Among 17 films with (11-20) faces that contain oxygen, we look for one with an ionisation energy of 2.84 eV, within 0.20 eV. Each candidate is calculated in turn with PBE in the unnamed code.

Earlier calculations give the mean nearest-neighbour distance of each candidate:

```json
[
  {"candidate": "Li2NbBiO6(11-20)", "crystal structure": "R-3", "film": "7.9 Å", "mean nearest-neighbour distance (Å)": 1.947},
  {"candidate": "BaSrO2(11-20)", "crystal structure": "–", "film": "8 Å, Ba at the surface", "mean nearest-neighbour distance (Å)": 2.404},
  {"candidate": "Zn3GeO4(11-20)", "crystal structure": "R3m", "film": "5.1 Å", "mean nearest-neighbour distance (Å)": 1.899},
  {"candidate": "BaSb2O6(11-20)", "crystal structure": "P-31m", "film": "5.4 Å", "mean nearest-neighbour distance (Å)": 2.002},
  {"candidate": "CaSb2O6(11-20)", "crystal structure": "P-31m", "film": "8.0 Å", "mean nearest-neighbour distance (Å)": 2.006},
  {"candidate": "EuGdO2(11-20)", "crystal structure": "R3m", "film": "7.7 Å", "mean nearest-neighbour distance (Å)": 2.218},
  {"candidate": "MgTiO3(11-20)", "crystal structure": "R-3", "film": "10.2 Å", "mean nearest-neighbour distance (Å)": 1.894},
  {"candidate": "MgZnCdO3(11-20)", "crystal structure": "P3m1", "film": "6.3 Å", "mean nearest-neighbour distance (Å)": 1.985},
  {"candidate": "CaTiTeO2(11-20)", "crystal structure": "P3m1", "film": "3.7 Å", "mean nearest-neighbour distance (Å)": 2.085},
  {"candidate": "Mg3ZnO4(11-20)", "crystal structure": "R-3m", "film": "7.6 Å", "mean nearest-neighbour distance (Å)": 2.050},
  {"candidate": "Mg2Zn8S5O5(11-20)", "crystal structure": "–", "film": "8 Å, O at the surface", "mean nearest-neighbour distance (Å)": 2.044},
  {"candidate": "KBrO3(11-20)", "crystal structure": "R3m", "film": "18.1 Å", "mean nearest-neighbour distance (Å)": 1.910},
  {"candidate": "La2ScFeO6(11-20)", "crystal structure": "P-6m2", "film": "3.8 Å", "mean nearest-neighbour distance (Å)": 1.987},
  {"candidate": "LaErO3(11-20)", "crystal structure": "P3m1", "film": "3.8 Å", "mean nearest-neighbour distance (Å)": 2.171},
  {"candidate": "AlGaCu2O4(11-20)", "crystal structure": "P-3m1", "film": "7.4 Å", "mean nearest-neighbour distance (Å)": 1.859},
  {"candidate": "LiNbO3(11-20)", "crystal structure": "R3c", "film": "10.4 Å", "mean nearest-neighbour distance (Å)": 1.883},
  {"candidate": "ZnAlInO4(11-20)", "crystal structure": "R3m", "film": "8.2 Å", "mean nearest-neighbour distance (Å)": 1.924}
]
```

Within films with (11-20) faces that contain oxygen, earlier results link a larger mean nearest-neighbour distance to a lower ionisation energy in most cases. This points the search to the next candidate.

First comes BaSb2O6(11-20), whose ionisation energy is 6.23 eV. Too high. The next candidate should have a larger mean nearest-neighbour distance, so we take BaSrO2(11-20) (2.404 Å). Its result is 2.94 eV. With a value this close to the target of 2.84 eV, this crystal is the answer, found after two runs.